We look for a crystal among 12 crystals that contain tin whose maximum instantaneous d-shell moment is 1.13 μB, to within 0.10 μB. Candidates are calculated one by one with PBEsol+DMFT in w2dynamics 1.1.5 on the bands of Quantum ESPRESSO 7.5. All crystal structures were first relaxed with r2SCAN, and the calculations were then done on those structures. The calculations assume a paramagnet at 600 K. We already have the maximum lasting d-shell moment of every candidate from earlier calculations. These values are:

```
candidate  structure  max. lasting moment of a d shell (μB)
PdSn2       fluorite                                   0.01
RhSn       NiAs type                                   0.00
AlFe6SnC2      Fm-3m                                   0.87
Fe2IrSn        F-43m                                   2.67
CoAuSn2        P-3m1                                   0.17
Mg2TiSnO6         R3                                   0.05
CoCuAgSn        Pmmm                                   0.46
MnNi6Sn       P4/mmm                                   3.48
CuSnO3           R-3                                   0.93
Ni3Sn       P6_3/mmc                                   0.09
MnNi6Sn        Fm-3m                                   3.69
NiAu5Sn6         R-3                                   0.05
```

We rely on a trend seen in earlier results for crystals that contain tin. Those with a larger maximum lasting d-shell moment mostly have a larger maximum instantaneous d-shell moment.

First we calculate PdSn2, which gives 0.71 μB.

The value lies below the target. The next candidate, AlFe6SnC2, has a larger maximum lasting d-shell moment of 0.87 μB and yields 1.92 μB.

From a linear estimate based on the last two results, the target should lie at a maximum lasting d-shell moment of roughly 0.31 μB. We take CoAuSn2, whose maximum lasting d-shell moment of 0.17 μB is nearest, and get 1.36 μB.

The result lies above the target, so the search moves to a smaller maximum lasting d-shell moment. Mg2TiSnO6, at 0.05 μB, gives 1.15 μB.

So this is the crystal that was looked for, and no further candidates need to be checked.